### Screening crystals that contain germanium for a chosen density

Among 9 crystals that contain germanium, one with a density of 4.160 g/cm³, within 0.100 g/cm³, is sought. Candidates are calculated one at a time with PBE in the unnamed code. Each candidate comes with a known mean atomic mass, listed below.

| candidate | structure | mean atomic mass (u) |
|---|---|---|
| Tl2Cu2GeTe | P-3m1 | 122.68 |
| Ge2Sb2Te | P-3m1 | 103.28 |
| LiGeN | P6_3mc | 31.19 |
| GeN | rock salt | 43.32 |
| Si2Ge | CdI2 type | 42.93 |
| Ti3MoGe8 | C222 | 68.38 |
| Si3Ge2 | P6/mmm | 45.90 |
| ZrPd3Ge2 | P4/mmm | 92.62 |
| PtSiGe3 | P3_121 | 88.21 |

Earlier results for crystals that contain germanium show that those with a higher mean atomic mass mostly have a higher density. This guides the choice. The first result, for GeN, is 6.360 g/cm³. This is more than the target, which points toward a lower mean atomic mass. LiGeN, with 31.19 u, gives 4.184 g/cm³. Being close enough to 4.160 g/cm³, this crystal ends the search.